This section searches 11 crystals that contain gallium for a density of 5.6 g/cm³, with a tolerance of 0.1 g/cm³. The density is calculated for each candidate in turn, with PBE in VASP. The candidates and their known mean atomic mass are as follows:

| candidate | mean atomic mass (u) |
|---|---|
| GaInPb3 (R3m) | 161.2 |
| GaIr4 (Im-3m) | 167.7 |
| Ga2BAs3 (I-4m2) | 62.5 |
| GaH (CsCl type) | 35.4 |
| Ga2TeS5 (F-43m) | 53.4 |
| Ga2SnO4 (P3m1) | 46.0 |
| AlGa3N2 (R-3m) | 44.0 |
| Ga3P2 (R-3c) | 54.2 |
| ZrGa2Se2 (P-3m1) | 77.7 |
| Ga2Ge (cubic Laves) | 70.7 |
| Ga4Bi3P (P-43m) | 117.1 |

For crystals that contain gallium, earlier results suggest that the density is mostly higher where the mean atomic mass is higher. The choice of candidates follows this trend. The first candidate is Ga2BAs3, with a density of 5.1 g/cm³. That is too low, so a crystal with a higher mean atomic mass comes next: ZrGa2Se2, whose mean atomic mass is 77.7 u. It gives 5.6 g/cm³. This is the crystal the search was looking for, found after two runs.